## Maximum gap near the Fermi level across cadmium-doped crystals: a targeted search

This experiment searches 15 cadmium-doped crystals for a maximum gap near the Fermi level of 2.893 eV, with a tolerance of 0.200 eV. The maximum gap near the Fermi level of each candidate is obtained separately with r2SCAN+D3(BJ) in the unnamed code.

For each candidate, the distance to the site's neighbours is already available from previous calculations, as follows.

```
candidate    crystal structure                      defect  mean distance to neighbours (Å)
ZnCu2SiS4               Pmn2_1  Cd-doped, cell of 32 atoms                            2.508
Bi2Sb2Te5S                  Cm  Cd-doped, cell of 30 atoms                            3.058
Zn2In2S5                   R3m  Cd-doped, cell of 36 atoms                            2.503
GaInF6                     R-3  Cd-doped, cell of 32 atoms                            2.143
LiTaO3                     R3c  Cd-doped, cell of 40 atoms                            2.340
GaS                       R-3m  Cd-doped, cell of 28 atoms                            2.527
ZnGa2S4                  P-42m  Cd-doped, cell of 28 atoms                            2.493
As2S3                   P2_1/c  Cd-doped, cell of 40 atoms                            2.553
ZnS                     P6_3mc  Cd-doped, cell of 48 atoms                            2.477
GaIn3Te2Se2               P3m1  Cd-doped, cell of 32 atoms                            2.786
GaIn3AsP3                   Cm  Cd-doped, cell of 32 atoms                            2.539
Y2O3                     P-3m1  Cd-doped, cell of 45 atoms                            2.518
InSe                       R3m  Cd-doped, cell of 28 atoms                            2.683
TiAl2O5                   Cmcm  Cd-doped, cell of 48 atoms                            2.169
Al8Se5S3                  P3m1  Cd-doped, cell of 48 atoms                            2.612
```

Earlier work on cadmium-doped crystals shows that a larger distance to the site's neighbours is mostly found together with a smaller maximum gap near the Fermi level, and this is used to direct the search.

1. The calculation of Cd-doped GaIn3Te2Se2, as first candidate, yields 0.674 eV.
2. Below target. Next: Cd-doped ZnS, smaller distance to the site's neighbours (2.477 Å). Result: 2.700 eV.

That identifies the crystal in question, and the search stops here.